### Finding the pressure that sets the lattice parameter a of ZrTi2Pb3O9 (P4/mmm)

Question: at which pressure does the lattice parameter a of ZrTi2Pb3O9 (P4/mmm) reach 4.024 Å, within 0.002 Å? We answer this with r2SCAN calculations in VASP. Runs can be done at 0, 1.5, 3 and 6 GPa and nowhere else. Any answer has to come from one of these settings.

The search begins at 3 GPa, with a result of 4.013 Å.

The search stands at a value that is too low. It is known that pressure usually shortens the lattice parameters. Following that, the next setting is 1.5 GPa. It gives 4.023 Å. That is close enough to 4.024 Å. We stop after two runs.